This memo records a search for the share of Al replaced by In at which AlN (wurtzite) has a lattice parameter a of 3.43 Å, within 0.02 Å, using PBEsol in VASP 6.6.1. Calculations can be carried out for 0, 25, 50, 75 and 100 % only, and at no other setting.

The search starts at 100 %, which gives 3.54 Å. First run at an extreme setting: value too high. Remaining settings are all on one side. Next run: 50 %, result 3.33 Å.

A straight line through the last two runs reaches the target at about 74 %. The nearest available setting is 75 %, which gives 3.43 Å. This satisfies the tolerance, so no further runs are needed. Total: three runs.